## Biaxial strain in the (001) plane as a control on the mean nearest-neighbour distance of MnFe7 (P2/m)

Which biaxial strain in the (001) plane gives MnFe7 (P2/m) a mean nearest-neighbour distance of 2.4281 Å, within 0.0007 Å, is the question here, and calculations with PBE in GPAW 26.7.0 settle it. We restrict the runs to 0, +1, +2 and +3 %, and no intermediate settings are computed.

The first run, at 0 %, gives 2.4424 Å. With the first run at the edge of the range and its value too high, every remaining candidate lies on one side. The search turns to +2 % and obtains 2.4342 Å. A straight line through the last two runs reaches the target at about +3.5 %. The nearest available setting is +3 %, and it gives 2.4284 Å. With this result inside the tolerance, the search concludes.

The following table collects each run in turn, from first to last.

| strain (%) | mean nearest-neighbour distance (Å) |
|---|---|
| 0 | 2.4424 |
| 2 | 2.4342 |
| 3 | 2.4284 |